For GaP (zinc blende), the share of P replaced by Sb that gives a mean nearest-neighbour distance of 2.504 Å, within 0.010 Å, is sought here with PBEsol in VASP. The accessible settings are limited to 0, 25, 50, 75 and 100 %, and no intermediate values can be run.

The search starts at 0 %, which gives 2.353 Å.

With the first run at the end of the available range and its result too low, all remaining candidates lie on one side. 25 % is tried next and gives 2.410 Å.

From a linear estimate through the last two runs, the target lies near 66 %. The run at 75 %, the closest available, gives 2.502 Å.

The search is complete, since this value is within the tolerance.